### Target maximum atomic spin moment for Sr3Ru2O7 (I4/mmm) and the biaxial strain in the (100) plane that yields it

This entry searches for the biaxial strain in the (100) plane at which Sr3Ru2O7 (I4/mmm) has a maximum atomic spin moment of 1.058 μB, within 0.004 μB. All runs use PBE in Quantum ESPRESSO. Runs are available only at -2.25, -1.5, -0.75 and 0 %.

Starting at 0 % gives 1.073 μB. The first run sat at an extreme setting and came out too high. That leaves settings on one side only. -1.5 % is next. It gives 1.032 μB. A straight line through the two latest runs meets the target at about -0.55 %. At -0.75 %, the nearest setting, the run gives 1.058 μB. 1.058 μB at -0.75 % is close enough to 1.058 μB. The search ends after three runs.